The runs below seek the pressure at which InBN2 (R3m) has a minimum optical phonon frequency of 162 cm⁻¹, within 1 cm⁻¹. All of them were carried out with PET-OMat-S in UPET. Because runs are possible only at 0, 2, 4 and 8 GPa, any setting outside this list lies beyond what the data set can address.

The initial run is made at 2 GPa and gives 172 cm⁻¹. The value is above the target. Since one run alone does not tell in which direction to go, a second one follows at 4 GPa, giving 179 cm⁻¹. A straight line through the last two runs reaches the target at about -0.9 GPa. The nearest available setting is 0 GPa, and the run there gives 162 cm⁻¹. As this lies within the tolerance of the target, the search ended at this point.